Among 12 crystals with the rock-salt structure, we look for one whose mean nearest-neighbour distance comes to 3.082 Å, with a tolerance of 0.040 Å. We compute the mean nearest-neighbour distance candidate by candidate, using PET-OMat-S in UPET. Each candidate comes with a known mean atomic mass, listed in the table below.

```
candidate  mean atomic mass (u)
ZrGe                       81.9
CaSe                       59.5
MnN                        34.5
TiN                        30.9
ZrSi                       59.7
TiC                        29.9
GdBi                      183.1
LuTe                      151.3
LuN                        94.5
ZnTe                       96.5
EuS                        92.0
NaF                        21.0
```

For crystals with the rock-salt structure, earlier results link a higher mean atomic mass to a larger mean nearest-neighbour distance in most cases, and this guides the choice.

The search opens with ZrSi, which gives 2.700 Å.

Because the result is too low, we move to a higher mean atomic mass and choose ZnTe (96.5 u). Its result is 2.892 Å.

Drawing a straight line through the last two points, we find the target at a mean atomic mass of roughly 132.9 u. We choose LuTe, whose mean atomic mass of 151.3 u lies closest, and obtain 3.022 Å.

The last two results suggest, by a straight line, a mean atomic mass of about 176.6 u for the target. Among the candidates left, GdBi (183.1 u) is nearest, and its result is 3.210 Å.

The search toward the target of 3.082 Å ends without a match. Based on the results and the rule I follow, the mean atomic mass should lie between 151.3 u and 183.1 u, but none of the candidates I have not yet tried falls there. The closest value belongs to LuTe: 3.022 Å.